Which biaxial strain in the (111) plane gives ZnO (rock salt) a minimum optical phonon frequency of 219 cm⁻¹, within 2 cm⁻¹? We address this with PBE calculations in VASP. Calculations are available only at -2, -1, +1 and +2 %.

Our first run uses -2 % and returns 230 cm⁻¹.

The first run used a setting at one end of the range and gave a value that is too high. Only settings on one side remain. The next run therefore uses -1 %, which gives 220 cm⁻¹.

This is within the tolerance, so no further run is needed.